Aim: find the pressure at which Sr2TiPbO6 (P4/mmm) has a lattice parameter a of 4.0908 Å (tolerance 0.0030 Å). Method: PBEsol, run in CP2K. Only 0, 1.5, 3 and 6 GPa can be run, and nothing else is available.

Starting at 0 GPa gives 4.1182 Å.

3 GPa next, because the value is too high and pressure usually shortens the lattice parameters. Result: 4.0894 Å.

That meets the target of 4.0908 Å within tolerance. No further runs needed.

Interpolated between runs: 4.0908 Å exactly at roughly 2.85 GPa.